### Controlling the mean nearest-neighbour distance of Zr4TiC5 (C2/m) through the thickness of a film with (100) faces

The question addressed here was at which thickness of a film with (100) faces the mean nearest-neighbour distance of Zr4TiC5 (C2/m) would equal 2.211 Å to within 0.005 Å. It was answered with PET-MAD-S 1.6 calculations in UPET 0.3.1. The grid of settings comprised 4.7, 9.5, 14.2 and 19 Å only.

Starting at 19 Å, we obtained 2.230 Å. A value that was too high came from the first run, which used an extreme setting. The remaining settings all lay on one side, so 9.5 Å was taken next, with a result of 2.168 Å. The target lay between the results at 9.5 Å and 19 Å, so the next run was made at 14.2 Å, between them. It gave 2.210 Å. This agreed with the target of 2.211 Å within the tolerance, and no more runs were needed after three runs.